Among 12 crystals that contain silicon, which one has a minimum direct gap of 1.0 eV, to within 0.2 eV? Candidates are calculated one after the other with LDA in GPAW. The atomic positions and cell parameters were fixed at the result of a preceding relaxation with PBE. The following table lists the candidates and their known mean atomic mass.

| candidate | structure | mean atomic mass (u) |
|---|---|---|
| ZrSiC2 | R3m | 35.83 |
| Hf2SiGeO8 | Cmmm | 48.81 |
| LaScSi2O7 | C2 | 32.00 |
| Si3GeO8 | P2/m | 23.74 |
| NaGaSi2O6 | C2/c | 24.49 |
| ZnSiN2 | P3m1 | 30.37 |
| HfSi2SnO8 | I-4m2 | 40.11 |
| HfSi2O6 | C2 | 36.74 |
| SnSiO4 | F222 | 35.13 |
| SiO2 | Fd-3m | 20.03 |
| Si5Ge6Sn | Pm | 57.91 |
| VCoSi | half-Heusler | 45.99 |

Earlier results for crystals that contain silicon show that those with a higher mean atomic mass mostly have a smaller minimum direct gap. This relation is used to guide the choice of candidates.

The search begins with SnSiO4. Its minimum direct gap is calculated to be 2.4 eV. The target has been exceeded, which calls for a higher mean atomic mass. The next candidate is VCoSi, with 45.99 u, and the result is 1.0 eV. This crystal is therefore the one sought, and the search ends after two runs.